**Finding the right biaxial strain in the (001) plane for a chosen strain normal to the plane in AlP (zinc blende)**

At which biaxial strain in the (001) plane does the strain normal to the plane of AlP (zinc blende) reach -0.8 %, give or take 0.1 %? Calculations with revPBE+D3 in SIESTA 5.4.2 can answer that. Results can be obtained for -1, -0.5, +0.5 and +1 % and nothing in between.

The search opens at -1 %, with a result of 1.0 %.

The value so far is too high. Since a crystal that is stretched in a plane usually gets thinner across it, the next setting to try is +0.5 %, which gives -0.5 %.

A linear estimate from the last two runs points to about +0.80 %. The nearest setting we can use is +1 %, and it gives -1.0 %.

Neither +0.5 % nor +1 % works. These neighbouring settings give results on either side of the target of -0.8 %, but both fall outside the tolerance. The best we can do is +1 %, which gives -1.0 %, while a straight line between the two results crosses the target at about +0.80 %.